### Finding the biaxial strain in the (111) plane at which RuO4 (P-43n) reaches a given in-plane stress

Our task is to locate the biaxial strain in the (111) plane that brings the in-plane stress of RuO4 (P-43n) to 0.439 GPa, within 0.060 GPa, by means of rev-vdW-DF2 calculations in VASP. The search is restricted to the settings at which runs can be performed, namely -2.4, -1.2, +1.2 and +2.4 %.

We begin at −2.4 %, which yields −0.745 GPa.

We know from physics that more stretching needs more tensile stress. With the present value too low, the appropriate next setting is −1.2 %, and the calculation there gives −0.326 GPa.

A straight line through the last two runs reaches the target at about +1.0 %. The nearest available setting is +1.2 %, which gives 0.277 GPa.

A linear estimate from the last two results places the target near +1.8 %. We therefore run at +2.4 %, the nearest setting available, and obtain 0.481 GPa.

The result therefore meets the target within the tolerance. In total, four runs were needed.